A Debye temperature of 202.8 K, to within 2.0 K, is the aim of a search among 14 crystals that contain cadmium. Candidates are calculated one at a time with PET-OMAD-S+D3(BJ) in UPET. For each candidate, the volume per atom from earlier calculations is shown in the table.

```
candidate,structure,volume per atom (Å³)
MgCdHgS3,P3m1,23.45
Cd3TeSeS,Pmm2,27.85
MgZn2CdTe4,Pm,29.65
Cd6SeS5,Cm,24.54
Cd6SeS5,P-4m2,24.54
Cd3Te2S,P3m1,29.77
Mg3ZnCd4S8,Pm,22.51
CdS,wurtzite,24.04
LiInCd2Se4,I-42m,25.92
Zn2Cd2TeS3,P3m1,23.11
CdSe,wurtzite,27.26
ZnCdSe2,P3m1,24.37
MgZn2CdSe4,Pm,23.89
CdS,zinc blende,24.03
```

For crystals that contain cadmium, a larger volume per atom has mostly been found together with a lower Debye temperature. The next candidate is chosen on this basis. For Zn2Cd2TeS3, taken first, the Debye temperature is found to be 220.5 K. Since the target has been exceeded, Cd6SeS5 (P-4m2) is chosen for its larger volume per atom of 24.54 Å³, and it gives 196.0 K. The last two results, joined by a straight line, suggest a volume per atom of about 24.14 Å³. Among those left, CdS (wurtzite) (24.04 Å³) is closest, and it gives 202.3 K. The crystal sought is thus found after three runs.